Which of the 12 crystals of space group P3m1 has a volume per atom of 22.12 Å³, within 0.90 Å³? We calculate the volume per atom of one candidate after another with PET-MAD-S 1.6 in UPET 0.3.1. The following list gives the known mean atomic mass for all candidates.

| candidate | mean atomic mass (u) |
|---|---|
| In3SbP2 | 88.03 |
| Ga2InBi3 | 146.87 |
| Ta2VCN2 | 75.48 |
| ScGaAs2 | 66.13 |
| TaSiSnC | 84.94 |
| Si3Ge | 39.22 |
| Cd2HgTe2Se | 126.60 |
| Zr3Ge4Sn | 85.36 |
| Sr4Al3InSn4 | 85.09 |
| In3AsP2 | 80.22 |
| Ru2MoCN2 | 56.35 |
| Zn5Cd3S8 | 57.54 |

Earlier results for crystals of space group P3m1 show that those with a higher mean atomic mass mostly have a larger volume per atom, and we use this to guide the choice of the next candidate. The first candidate is In3SbP2, whose volume per atom comes out at 28.57 Å³. The value is too high. A lower mean atomic mass should help, so we take ScGaAs2, whose mean atomic mass is 66.13 u, and obtain 25.74 Å³. The result is too high, so we pick Zn5Cd3S8, which has a lower mean atomic mass of 57.54 u. Its calculation gives 21.64 Å³. This crystal satisfies the target of 22.12 Å³, which ends the search.